Here, 10 crystals of space group C222 are candidates. One of them should have a formation energy of -0.1373 eV/atom, within 0.0300 eV/atom. The candidates are calculated one by one with PBEsol, using SIESTA. The volume per atom of each candidate is known from earlier calculations. The values are listed below.

\begin{tabular}{lr}
\hline
candidate & volume per atom (Å³) \\
\hline
InAlSb2 & 25.244 \\
ZnCd3HgTe4Se & 31.324 \\
W2MoSi6 & 13.372 \\
Ga6P5N & 18.693 \\
ZrHfW2O8 & 12.456 \\
Al6P5N & 18.533 \\
AuBi8Sb & 31.242 \\
In3SbP2 & 28.707 \\
In6P5N & 23.840 \\
In8AgAu & 24.676 \\
\hline
\end{tabular}

Earlier results for crystals of space group C222 show that those with a larger volume per atom mostly have a higher formation energy. This is used to guide the choice.

First, Ga6P5N is calculated. The result is -0.3718 eV/atom. The value is too low. The next candidate, In6P5N, has a larger volume per atom (23.840 Å³). For it, -0.1361 eV/atom is obtained. With this crystal, the search is complete after two runs.